This search covers 13 crystals of three elements. The target is a Debye temperature of 311.4 K, within 20.0 K. We run SevenNet-l3i5 in SevenNet for one candidate at a time.

Earlier calculations give the volume per atom of each candidate. The table lists them.

| candidate | structure | volume per atom (Å³) |
|---|---|---|
| Al2SbAs | P3m1 | 26.95 |
| ZrHfN2 | P4/nmm | 11.97 |
| MnFe6Co | P4/mmm | 11.44 |
| Zr6NiGe2 | P-62m | 19.93 |
| Sc2GaN3 | P-3m1 | 10.94 |
| BaPbF4 | R-3m | 19.27 |
| WSe3O12 | R-3 | 10.62 |
| Al2CoAg | P4/mmm | 14.06 |
| LuTaO4 | Pnc2 | 12.68 |
| Pd4SiGe | Pmc2_1 | 15.04 |
| Pt4Si3Ge5 | P-43m | 17.34 |
| LaAuPb | P6_3mc | 27.80 |
| ThFeSe3 | Cmcm | 20.53 |

This rule holds for crystals of three elements in earlier results: if the volume per atom is larger, the Debye temperature is mostly lower. It guides the search. Candidate 1 is Pt4Si3Ge5. We get a Debye temperature of 132.5 K. This is too low. So we pick a crystal with a smaller volume per atom: WSe3O12, with 10.62 Å³. It gives 624.7 K. A linear estimate from the last two results gives a volume per atom of about 14.90 Å³. Among the crystals left, Pd4SiGe is nearest, at 15.04 Å³. It gives 217.1 K. A straight line through the last two results puts the target at a volume per atom of about 14.02 Å³. Of the crystals left, Al2CoAg comes nearest, with 14.06 Å³. It gives 315.5 K. So this crystal is the one we wanted. We stop.